Pressure needed for a given change in volume per atom in WMoO6 (P4/mmm)

This search looks for the pressure at which the change in volume per atom of WMoO6 (P4/mmm) comes to −2.724 %, to within 0.200 %. PBE calculations, run in VASP. The available settings are 2.5, 5, 7.5 and 10 GPa, and no others can be run.

Run 1: 2.5 GPa, result −1.102 %. Run one sat at the edge of the available settings and came out too high. With one side left to search, 7.5 GPa is next. Result: −3.123 %. Target bracketed by 2.5 GPa and 7.5 GPa. At 5 GPa, in between, the result is −2.142 %. Result of the search: no setting fits. The neighbours 5 GPa and 7.5 GPa bracket −2.724 %, but both lie outside the tolerance. Closest is 7.5 GPa with −3.123 %. A straight line through both results crosses −2.724 % at roughly 6.5 GPa.